Search among crystals that contain oxygen for a specified volume per atom

The aim of this search is to identify, among 10 crystals that contain oxygen, one whose volume per atom equals 17.34 Å³ to within 0.20 Å³. Each candidate was calculated individually with VASP 6.6.1 at the PBE+U level. The following table gives the known mean atomic mass for every candidate.

| candidate | structure | mean atomic mass (u) |
|---|---|---|
| MnGa2O4 | spinel | 36.91 |
| NaV8O13 | P1 | 29.02 |
| Ba2CoSeO6 | I4/mmm | 50.86 |
| Ca4NiMoO8 | Cmmm | 31.64 |
| Tb2V2Tl2O7 | P-3m1 | 72.35 |
| RbV2MnO7 | P2/c | 32.21 |
| VFeCo2O6 | P-1 | 32.06 |
| Ca2CrOF6 | Cc | 26.21 |
| Na3NiAg3O4 | P6_3mc | 46.84 |
| K3Ni2O4 | Cmcm | 33.19 |

The choice of the next candidate draws on earlier results for crystals that contain oxygen, in which a higher mean atomic mass was mostly accompanied by a larger volume per atom. The first calculation, for Ca2CrOF6, yields a volume per atom of 12.76 Å³. Being below the target, this result points to a higher mean atomic mass. Ba2CoSeO6, with 50.86 u, was therefore calculated next and gives 13.09 Å³. This is too low, so a crystal with a higher mean atomic mass was chosen next: Tb2V2Tl2O7, with a mean atomic mass of 72.35 u. It gives 17.20 Å³. This crystal meets the requirement, and no further candidates were examined.